# SnS2 (P6_3mc): volume per atom against strain along [11-20] under uniaxial stress

We look for the strain along [11-20] under uniaxial stress at which SnS2 (P6_3mc) has a volume per atom of 23.285 Å³. A deviation of up to 0.020 Å³ is accepted. Each run is an HSE06+D3 calculation with VASP. Runs are only possible at -2, -1, 0, +1 and +2 %.

The search begins at 0 %, with a result of 23.392 Å³.

The search stands at a value that is too high. It is known that stretching a crystal usually gives it more volume. Following that, the next setting is -1 %. It gives 23.278 Å³.

This value is close enough to the target of 23.285 Å³. The search took two runs.

If exactly 23.285 Å³ is needed, interpolation points to about -0.94 %.